Finding the biaxial strain in the (0001) plane that gives AlInSbP (R3m) a chosen maximum zone-centre phonon frequency without LO shift

Which biaxial strain in the (0001) plane gives AlInSbP (R3m) a maximum zone-centre phonon frequency without LO shift of 407.52 cm⁻¹, within 0.50 cm⁻¹? Calculations with PBEsol, carried out in VASP 6.6.1, settle this. Calculations are available only at -2, -1, 0, +1 and +2 %.

At 0 %, the first calculation gives 410.18 cm⁻¹. This value is too high. One run does not show which way to move, so a second run is made at +1 %. It gives 407.56 cm⁻¹. This lies within the tolerance of the target, and the search ends.